### Tuning the volume per atom of Cu6SeS5 (Cm) by biaxial strain in the (010) plane

To establish the biaxial strain in the (010) plane that gives Cu6SeS5 (Cm) a volume per atom of 17.273 Å³, within 0.020 Å³, a series of PET-OMat-S calculations is run in UPET. Calculations are available only at -2.4, -1.6, -0.8 and 0 %.

The search begins at 0 %, where the result is 17.430 Å³.

So far the result is too high. It is known that stretching a crystal usually gives it more volume. The search therefore moves to -0.8 %, and the result there is 17.282 Å³.

This satisfies the tolerance. The search therefore ends, having required two runs in total.